The target is a band gap of 1.89 eV ± 0.02 eV for MgZn4S5 (R3m). The biaxial strain in the (0001) plane is varied, and each setting is evaluated with PBE in Quantum ESPRESSO. Calculations are available only at -1.5, 0, +1.5 and +3 %.

An initial calculation at -1.5 % resulted in 2.19 eV. The first run was made at the extreme end of the available settings, and its result was too high. Only settings on one side therefore remain, and 0 % was taken next. It gave 2.16 eV. This moved towards the target without reaching it. Continuing in the same direction, +1.5 % gave 2.05 eV. A straight line through the last two runs reaches the target at about +3.7 %. The nearest available setting, +3 %, gave 1.88 eV. This lies within the tolerance, and the search was completed.